**Finding the pressure that gives K2Te (antifluorite) a chosen minimum direct gap**

This section determines the pressure that brings the minimum direct gap of K2Te (antifluorite) to 2.978 eV within 0.030 eV. The calculations use r2SCAN+D3(BJ) in GPAW. The setting must come from the list 0, 1, 2, 3 and 4 GPa, as these are the only values at which a run is possible.

The first run, at 0 GPa, gives 2.733 eV. An extreme setting starts the search, and its result falls short of the target. This leaves candidates on one side only. Among them, 1 GPa comes next and gives 2.897 eV.

The last step goes the right way but not far enough, so we move on to 3 GPa. It gives 3.158 eV. The last two runs, joined by a straight line, point to roughly 1.6 GPa. We choose 2 GPa, the nearest available setting, and find 3.036 eV. The settings 1 GPa and 2 GPa are neighbours, and the target 2.978 eV lies between their results, yet neither result falls within the tolerance. The closer of the two is 2 GPa, with 3.036 eV. A straight line between the two results reaches the target at about 1.6 GPa.